Which of 11 crystals that contain oxygen has a Debye temperature of 589.1 K, within 10.0 K? The Debye temperature is calculated for one candidate at a time with SevenNet-0 in SevenNet.

The candidates, with their known mean atomic mass:

```
candidate	structure	mean atomic mass (u)
ZnPdO2	Pmna	50.9
Cs2Ga2SO3	R-3m	60.7
TaVCdO6	Cm	48.9
MgTa2O6	P-42_1m	53.6
Sc2RuBiO6	R3	49.6
Al2BBiO6	C2	37.0
Mg2ZrTiO6	R3	28.4
MgZn2CdO4	P3m1	41.4
YbYAl2O6	P-3m1	41.2
HfSiGeSnO8	Imm2	43.8
La2Ti3MnO10	I-4m2	39.8
```

The choice is guided by earlier results for crystals that contain oxygen, in which the Debye temperature is mostly lower where the mean atomic mass is higher.

The first calculation, of Al2BBiO6, yields 393.8 K. Too low, so the search turns to a lower mean atomic mass, choosing Mg2ZrTiO6 (28.4 u), which gives 584.8 K. The search ends here, as this crystal fulfils the requirement.